I looked for the biaxial strain in the (001) plane that brings the maximum zone-centre phonon frequency without LO shift of RuSb2 (Pnnm) to 253.8 cm⁻¹, within 2.0 cm⁻¹, using PET-OMat-S+D3(BJ) in UPET 0.3.1 and trying one setting after another. The settings open to us are -2, -1, 0, +1 and +2 %, and no other values can be run.

At +2 %, the first calculation came out at 231.9 cm⁻¹.

Because the run at the end of the range already gave too low a value, the remaining candidates all lay on one side of it. Of those, +1 % was next, and it gave 240.8 cm⁻¹.

The last two runs, joined by a straight line, point to about −0.5 %. I ran the nearest setting available, 0 %, which came out at 254.3 cm⁻¹.

Since this lies within the tolerance, the search was complete after three runs.